Finding the biaxial strain in the (001) plane that gives C (diamond) a chosen Poisson's ratio

In this part I wanted to find out at which biaxial strain in the (001) plane the Poisson's ratio of C (diamond) reaches 0.084, within 0.001. To answer this I ran calculations with PBEsol in Quantum ESPRESSO. My calculations are limited to the settings -2.25, -1.5, -0.75 and 0 %.

The first calculation was at -2.25 %, and the result was 0.100. I began with the extreme setting, but the value it gave was too high. All remaining settings lay on one side of it. With -0.75 % I obtained 0.085. That is close enough to the target of 0.084, and the search ended after two runs.